## Matching a required maximum gap near the Fermi level within a set of point defects in crystals that contain silicon

Our goal is a crystal with a maximum gap near the Fermi level of 0.8 eV, allowing 0.1 eV either way. There are 16 point defects in crystals that contain silicon to choose from, and each calculation, done with PBEsol in VASP, covers one of them.

We start from the distance to the site's neighbours of the candidates, which earlier calculations provide:

```
candidate,crystal structure,defect,mean distance to neighbours (Å)
ZnAg2SiO4,Pc,"Ga-doped, cell of 32 atoms",1.855
Si5Ge3,R3m,"Ga-doped, cell of 32 atoms",2.388
ZnSiN2,R3m,"Al-doped, cell of 28 atoms",1.796
SiGeO4,P-42_1m,"Al-doped, cell of 24 atoms",1.883
Si3N4,I-43d,6.25% O,1.819
SnSiO4,P-42_1m,"Ti-doped, cell of 24 atoms",1.963
Si5GeN8,I-4,"Hf-doped, cell of 28 atoms",2.014
SiSn,zinc blende,"Ge-doped, cell of 32 atoms",2.441
ZrHfSi2O8,I-4,"N-doped, cell of 24 atoms",1.729
SiGe5N8,Pm,"Al-doped, cell of 28 atoms",1.841
ZnHgSiSe4,I-4,"Bi-doped, cell of 35 atoms",2.735
SiGeSn2O8,Cmmm,"Al-doped, cell of 24 atoms",1.929
Si3Ge5,P-43m,"As-doped, cell of 32 atoms",2.506
Si3Ge3As2P4,–,"Sn-doped, sheet, cell of 36 atoms",2.712
SiO2,P4_2/mnm,"Ag-doped, cell of 24 atoms",1.986
Si3Ge2SnN8,C2,"In-doped, cell of 28 atoms",2.084
```

Among point defects in crystals that contain silicon, a larger distance to the site's neighbours has mostly gone with a smaller maximum gap near the Fermi level in earlier results, which tells us where to look.

Starting with Hf-doped Si5GeN8, we get 3.2 eV. That's above the target. Next is Bi-doped ZnHgSiSe4, whose distance to the site's neighbours is larger at 2.735 Å, and it gives 0.9 eV. This crystal fits the target, and the search is done.